# A crystal with a target minimum direct gap among crystals of space group R3 that contain oxygen

The question is which of 13 crystals of space group R3 that contain oxygen has a minimum direct gap within 0.100 eV of 4.193 eV. Calculations with HSEsol in VASP 6.6.1 are made for one candidate after another. Structural relaxation preceded these calculations and was done with PBE.

The following table lists the mean atomic mass, which is known for every candidate.

```
candidate	mean atomic mass (u)
Li2ZrWO6	38
MgCdSn2O6	47
LuTaPb2O6	87
AlBi3O6	75
ScAl2GaO6	26
LaTaPb2O6	83
ScBi3O6	77
NaTeH6O6F	18
ZrFe2PbO6	51
AlGa3O6	33
AlIn3O6	47
Li2WSnO6	41
LaScAlBiO6	52
```

Earlier results for crystals of space group R3 that contain oxygen show that those with a higher mean atomic mass mostly have a smaller minimum direct gap. This guides the choice of candidates. The first candidate is LuTaPb2O6. Its minimum direct gap comes out as 2.587 eV. A result that is too low calls for a lower mean atomic mass. The candidate LaScAlBiO6 has 52 u. It yields 3.665 eV. A straight line through the last two points indicates a mean atomic mass of about 35 u, and AlGa3O6, whose mean atomic mass of 33 u is the nearest among the rest, returns 4.858 eV. Since the result is too high, AlIn3O6 is chosen next for its higher mean atomic mass of 47 u. It yields 3.103 eV. A straight line through the last two results puts the target at a mean atomic mass of about 38 u. Of the crystals left, Li2ZrWO6 comes nearest (38 u) and gives 4.496 eV. Line through the last two results: mean atomic mass ≈ 40 u. Nearest candidate left is Li2WSnO6 at 41 u. It gives 4.142 eV. The target was 4.193 eV, and this result lies within the tolerance. This crystal is therefore the one that was sought.